Among 16 crystals of space group P3m1 that contain carbon, one with a maximum zone-centre phonon frequency without LO shift of 877.22 cm⁻¹, within 10.00 cm⁻¹, is sought. Calculations use PET-OMAD-S in UPET 0.3.1, for one candidate at a time. We already know the mean atomic mass of every candidate. The values are listed here.

| candidate | mean atomic mass (u) |
|---|---|
| HfMo2CN2 | 68 |
| TaSi3Ge3C | 62 |
| WMoCO | 77 |
| ZrSi3C4 | 28 |
| GeSnC4 | 40 |
| NbMo2CN2 | 54 |
| Ta2Nb2CN | 96 |
| Ti3Ge2SnC2 | 54 |
| Ta3Nb3C4 | 87 |
| Ge7C | 65 |
| NbSi2SnC2 | 49 |
| ZrWC | 96 |
| Ti2Ta2CN | 81 |
| HfAlCN | 58 |
| ZrSi3SnC3 | 41 |
| TiWC | 81 |

The choice follows a trend seen in earlier results for crystals of space group P3m1 that contain carbon. Those with a higher mean atomic mass mostly have a lower maximum zone-centre phonon frequency without LO shift.

We start with Ge7C. The calculated maximum zone-centre phonon frequency without LO shift is 610.31 cm⁻¹.

This lies below the target. We therefore try ZrSi3C4, whose mean atomic mass is lower, at 28 u. Its result is 881.10 cm⁻¹.

The crystal matches the target within the tolerance. The search ends.